Searching crystals of space group C2 for a crystal with a given band gap

Among 13 crystals of space group C2, we look for a band gap of 4.2 eV within 0.1 eV, running r2SCAN+D3(BJ)-ATM calculations in the unnamed plane-wave code for one candidate at a time. Earlier calculations provide the formation energy of each candidate, listed below.

```
candidate    formation energy (eV/atom)
Y2TaNbO8                        −3.5432
Ti3Br5ClF6                      −2.5907
Bi4Se3O3                        −0.7212
NbBr2O                          −1.9065
W2MoSi3Ge3                      −0.0997
In2Cu2SeS3                      −0.6526
In2Ag2SeS3                      −0.5939
ScAlIn2N4                       −0.7857
Ga2Cu2Se3S                      −0.6127
Li3AlGa2S6                      −1.1193
HfTiSi3Ge                       −0.4824
Mg2Cd2HgTe5                     −0.6603
P4S3O3                          −0.8256
```

Among crystals of space group C2, a higher formation energy mostly goes with a smaller band gap, according to earlier results. The search uses this to pick candidates. For Li3AlGa2S6, the first candidate, we get 2.3 eV. Too low. We therefore turn to Ti3Br5ClF6, whose formation energy is lower at −2.5907 eV/atom, and obtain 0.9 eV. This time the rule of thumb fails: Ti3Br5ClF6 moves the result away from the target. We keep in mind that formation energy is not all that counts and go on. To bring the value up, we take Y2TaNbO8, a crystal with a lower formation energy of −3.5432 eV/atom. The result is 4.2 eV. This crystal meets the criterion, and the search closes.